# Search over share of Hg replaced by Pb for a chosen mean nearest-neighbour distance of HgS (zinc blende)

Goal: a mean nearest-neighbour distance of 2.651 Å for HgS (zinc blende), within 0.010 Å, by adjusting the share of Hg replaced by Pb. All runs use HSE06 in the unnamed code. The workflow only runs at a fixed set of settings, so I can choose among 0, 25, 50, 75 and 100 % and no other values.

The run at 0 % comes first and gives 2.564 Å. Run one was made at the extreme setting and fell short of the target. With the remaining settings all on one side, 50 % came next. Its result was 2.653 Å. This result is close enough to the target of 2.651 Å, and I end the search after two runs.